Locating a crystal with a given effective hole mass among single layers

For 12 single layers, an effective hole mass of 0.80 mₑ is sought, within 0.03 mₑ. One candidate at a time is calculated, using r2SCAN+D3(BJ) in GPAW 26.7.0.

Earlier calculations give the following values of band gap for the candidates.

<table>
<tr><th>candidate</th><th>band gap (eV)</th></tr>
<tr><td>GaInS3</td><td>2.7</td></tr>
<tr><td>ZnPS3</td><td>2.7</td></tr>
<tr><td>Hf2SnS6</td><td>1.5</td></tr>
<tr><td>Ga3In3Te2Se4</td><td>1.7</td></tr>
<tr><td>SnSe2</td><td>1.1</td></tr>
<tr><td>Al2TeSe</td><td>2.0</td></tr>
<tr><td>CdI2</td><td>2.9</td></tr>
<tr><td>BiSb3Te2Se4</td><td>1.1</td></tr>
<tr><td>Ga2SeS</td><td>2.7</td></tr>
<tr><td>MgCl2</td><td>7.1</td></tr>
<tr><td>ZrHf3Se3S5</td><td>1.1</td></tr>
<tr><td>Hf2TiS6</td><td>0.9</td></tr>
</table>

For single layers, earlier results indicate that band gap and effective hole mass mostly rise together. The candidates are chosen with this in mind.

For Ga3In3Te2Se4, taken first, an effective hole mass of 0.29 mₑ is found.

The value is too low. The next candidate, ZnPS3, has a larger band gap (2.7 eV). For it, 0.49 mₑ is obtained.

This is too low. So a crystal with a larger band gap is taken next: CdI2, with 2.9 eV. It gives 0.79 mₑ.

This crystal is accordingly the one looked for, and no further crystals are examined.